The task is to find the biaxial strain in the (0001) plane at which the minimum direct gap of La4Zr3O12 (R-3) reaches 3.82 eV, within 0.02 eV. Calculations with PBEsol in VASP 6.6.1 answer this. Calculations are available only at -1, -0.5, 0, +0.5 and +1 %.

Run 1 is at 0 % and gives 3.94 eV. The result is too high. A single run cannot show the direction. The next run is at +0.5 %, and it gives 3.83 eV. This is within the tolerance. The search ends here.